## Screening of crystals that contain tin for a target density

Calculations with PBEsol in VASP are made, candidate by candidate, to find which of 11 crystals that contain tin reaches a density of 4.884 g/cm³ within 0.100 g/cm³.

Known values of mean atomic mass for all candidates are given in the following table.

| candidate | mean atomic mass (u) |
|---|---|
| Si3Ge2SnC2 (Cm) | 46.53 |
| Zn5AlAgSn (R3m) | 72.56 |
| HfSnSe4 (P-4m2) | 102.18 |
| Ge2SnPb (Pm) | 117.79 |
| MnCu2SnTe4 (I-42m) | 101.39 |
| Cs2Rb2Au7Sn2 (R3m) | 157.92 |
| SrTiSnPbO6 (P4/mmm) | 55.74 |
| SnAsPS6 (R3) | 46.33 |
| Si5Sn (R32) | 43.19 |
| Li2AgSn (F-43m) | 60.12 |
| Si6SnC (Cm) | 37.40 |

For crystals that contain tin, earlier results indicate that the density is mostly higher where the mean atomic mass is higher. Candidates are chosen accordingly.

The first candidate is SnAsPS6, with a calculated density of 3.885 g/cm³.

With the result too low, Zn5AlAgSn is calculated next, as its mean atomic mass of 72.56 u is higher. The value obtained is 6.947 g/cm³.

A straight-line estimate through the last two results gives a mean atomic mass of about 54.89 u. The nearest remaining candidate, SrTiSnPbO6 at 55.74 u, yields 7.274 g/cm³.

Contrary to the rule of thumb, the value for SrTiSnPbO6 lies further from the target. The mean atomic mass is therefore not the only factor, and the search goes on. With the result too high, Si3Ge2SnC2 is calculated next, as its mean atomic mass of 46.53 u is lower. The value obtained is 4.859 g/cm³.

This is the crystal that was looked for. The search is concluded after four runs.